One candidate at a time, PBEsol calculations in VASP 6.6.1 are used to find which of 13 crystals of space group I4/mcm reaches a maximum zone-centre phonon frequency without LO shift of 662.6 cm⁻¹, to within 30.0 cm⁻¹. The table below lists the mean nearest-neighbour distance for each candidate, as obtained in earlier calculations.

| candidate | mean nearest-neighbour distance (Å) |
|---|---|
| MnZnO3 | 1.9034 |
| CsInSe2 | 2.8572 |
| SrZrO3 | 2.1871 |
| NaScTe2 | 2.9686 |
| CaPbO3 | 2.2097 |
| Al2Cu | 2.5076 |
| GaTlS2 | 2.5013 |
| GaTlTe2 | 2.8377 |
| Zr2Ga | 2.7993 |
| Al5Ru | 2.5547 |
| AlInO3 | 1.9384 |
| In2Cu | 2.7515 |
| GaTlSe2 | 2.6303 |

Previous results show that, for crystals of space group I4/mcm, the mean nearest-neighbour distances and maximum zone-centre phonon frequencies without LO shift mostly move in opposite directions: a larger mean nearest-neighbour distance goes with a lower maximum zone-centre phonon frequency without LO shift. The choice was made accordingly.

1. For Al2Cu, taken first, the maximum zone-centre phonon frequency without LO shift is found to be 323.9 cm⁻¹.
2. To raise the value, SrZrO3 is calculated (mean nearest-neighbour distance 2.1871 Å, smaller): 798.2 cm⁻¹.
3. By the linear estimate, the mean nearest-neighbour distance should be about 2.2787 Å. Nearest among the remaining crystals: CaPbO3, 2.2097 Å, giving 657.3 cm⁻¹.

This result meets the target of 662.6 cm⁻¹, so the crystal sought has been found, after three runs.